The strain along [0001] under uniaxial stress at which Cd2SeS (P3m1) reaches a given minimum direct gap

The task is to find the strain along [0001] under uniaxial stress at which Cd2SeS (P3m1) has a minimum direct gap of 0.70 eV, within 0.01 eV. The runs use PBE in VASP. Runs can be made only at -1.5, -0.75, 0, +0.75 and +1.5 %. Settings in between cannot be run.

A first calculation at +0.75 % yields 0.64 eV. A second run is needed to find the direction, since the value is too low. At +1.5 % it gives 0.61 eV. The last two runs define a straight line. It hits the target near -0.75 %. The run at -0.75 %, the nearest setting, gives 0.70 eV. The result is close enough to the target 0.70 eV. No further run is needed.

The following table gives each run in the order it was made.

| strain (%) | minimum direct gap (eV) |
|---|---|
| 0.75 | 0.64 |
| 1.5 | 0.61 |
| -0.75 | 0.70 |